## Finding a crystal with a given mean nearest-neighbour distance among crystals that contain tungsten

We search 14 crystals that contain tungsten for one with a mean nearest-neighbour distance of 2.57 Å, within 0.03 Å. One candidate at a time is calculated with SevenNet-l3i5 in SevenNet 0.13.0.

The mean atomic mass is known for all candidates and is given below.

```
candidate  structure  mean atomic mass (u)
TaWSi4          Cmmm                    80
TiNbW2C4        Pmm2                    70
Pd3Rh5W         Imm2                   113
NbW         I4_1/amd                   138
TiWC             R3m                    81
Ta2WCN2         P3m1                    98
NbW2C3            Cm                    83
CrW2N3         P-6m2                    77
WP            I4_1md                   107
NbWCN         Pmn2_1                    76
WSeO6            R-3                    45
WMo2            C2/m                   125
TiAlCo8W2       P3m1                    76
TiW3Si5           Cm                    82
```

Earlier results for crystals that contain tungsten show that those with a higher mean atomic mass mostly have a larger mean nearest-neighbour distance. This rule guides the choice of the next candidate. Candidate 1 is CrW2N3, with a calculated mean nearest-neighbour distance of 2.14 Å. Too low. Following the rule of thumb, we pick Pd3Rh5W, with a higher mean atomic mass of 113 u. The result is 2.70 Å. Linear estimate: a mean atomic mass of about 105 u. Nearest candidate left: WP, with 107 u. Result: 2.45 Å. No crystal was found. To see why the search stops, compare two facts. First, the results so far and the search rule require a mean atomic mass between 107 u and 113 u. Second, none of the candidates not yet tried lies in that range. The result nearest to the range was 2.45 Å, for WP.